The question taken up next concerns GeC (zinc blende): which biaxial strain in the (001) plane gives it an in-plane stress of -3.99 GPa, to within 0.80 GPa? It is settled by calculations with r2SCAN in GPAW. Calculations are available at -2, -1, +1 and +2 % and at no other settings.

The search opens with a run at +1 %, which gives 3.71 GPa. It is known that more stretching needs more tensile stress. Given a value that is too high, the search turns to -1 %, where the result is -3.99 GPa. That is close enough to the target of -3.99 GPa, so no further run is needed.